Search over strain along [110] under uniaxial stress for a target band gap in RuSi (P2_13)

At which strain along [110] under uniaxial stress does the band gap of RuSi (P2_13) come to 0.673 eV, within 0.009 eV? The question was answered with HSE06 calculations carried out in the unnamed code. Runs are available at 0, +0.8, +1.6 and +2.4 % and at no other settings, which means the setting in question can only be one of these.

A first calculation at 0 % yields 0.748 eV. With the first run placed at an extreme setting and its result too high, the remaining choices all lay on one side of it. The search therefore continued with +1.6 %, and the result there was 0.690 eV. From a straight line through the last two runs, the target should be reached at about +2.07 %. The next run is therefore made at +2.4 %, the nearest setting available, and gives 0.647 eV. The settings +1.6 % and +2.4 % sit next to each other and their results enclose 0.673 eV, but both fall outside the tolerance. Of the two, +1.6 % comes closest, at 0.690 eV. A straight line drawn between the results meets the target at roughly +1.92 %.